Worked example: searching crystals of space group P-6m2 for a target volume per atom

Let us find, among 10 crystals of space group P-6m2, one whose volume per atom is 13.90 Å³ within 0.60 Å³. We calculate the candidates one by one with PBE in VASP. To guide the choice, we use the mean atomic mass, which is known for all candidates:

```
candidate,mean atomic mass (u)
InCuO,64.79
VSbS,68.25
SnSe5,85.59
ScSbTe4,112.85
ScInTeSe,91.59
MgCdF4,35.45
Si3B2C2,18.56
Y2ScAs3,74.59
Si3Sb2Te,75.90
Pd,106.42
```

Earlier results for crystals of space group P-6m2 show that those with a higher mean atomic mass mostly have a larger volume per atom. We use this to guide the choice.

Our first calculation is for ScInTeSe, and it gives a volume per atom of 28.89 Å³.

Since the result exceeds the target, the next candidate has a lower mean atomic mass. This is Si3B2C2 (18.56 u), which gives 11.78 Å³.

The last two results define a straight line that meets the target at a mean atomic mass of around 27.61 u. The nearest remaining crystal is MgCdF4 (35.45 u), which gives 13.94 Å³.

This crystal fits the target, and the search is done.